Target: a density of 2.86 g/cm³ for BP (wurtzite), within 0.01 g/cm³. The setting varied is biaxial strain in the (11-20) plane, and each run is carried out with GFN1-xTB in tblite. Calculations can be carried out only at 0, +0.8, +1.6 and +2.4 %, so any answer is restricted to these settings.

Starting at +2.4 % gives a value of 2.78 g/cm³.

Because stretching a crystal usually lowers its density and the current value is too low, the workflow selects +0.8 % as the next setting. It returns 2.86 g/cm³. This lies within the tolerance, so the search ends.